Finding a crystal with a required ionisation energy among films that contain sulfur

In this example we ask which of 13 films that contain sulfur has an ionisation energy of 6.350 eV, within 0.070 eV. The ionisation energy is calculated for one candidate at a time, using PBEsol in SIESTA.

Earlier calculations have already given the band gap of every candidate. These values are collected in the following table.

| candidate | crystal structure | film | band gap (eV) |
|---|---|---|---|
| Cd2SeS(11-20) | P3m1 | 6.3 Å | 2.123 |
| Ge3Sn2Te3S2(010) | Cm | 8.3 Å | 0.731 |
| AlPS4(100) | I-4 | 11.1 Å | 1.847 |
| SnPbSeS(11-20) | R3m | 8.4 Å | 0.908 |
| PdSeS(010) | P2_1/c | 5.8 Å | 0.537 |
| TaCuS3(001) | Pnma | 5.8 Å | 0.413 |
| ZrHfS4(010) | P2_1/c | 12.5 Å | 0.871 |
| Mg4CdS5(100) | I-4m2 | 8.1 Å | 2.832 |
| Zn5Se4S(100) | I-4m2 | 4.0 Å | 2.883 |
| Mg3Se2S(010) | Cmc2_1 | 7.2 Å | 2.954 |
| Na2In3AgS6(010) | C2/m | 11.3 Å | 1.955 |
| CdHgS2(11-20) | P3m1 | 4.2 Å | 2.219 |
| Ba2SrS3(100) | – | 11 Å, Ba at the surface | 1.663 |

To choose among the candidates, we can draw on earlier results for films that contain sulfur. In these, crystals with a larger band gap mostly have a higher ionisation energy.

To begin with, we calculate Na2In3AgS6(010) and find an ionisation energy of 5.231 eV.

Since the value is too low, the next candidate should have a larger band gap. We take Mg3Se2S(010) (2.954 eV) and find 6.318 eV.

This crystal meets the target within the tolerance, which concludes the search.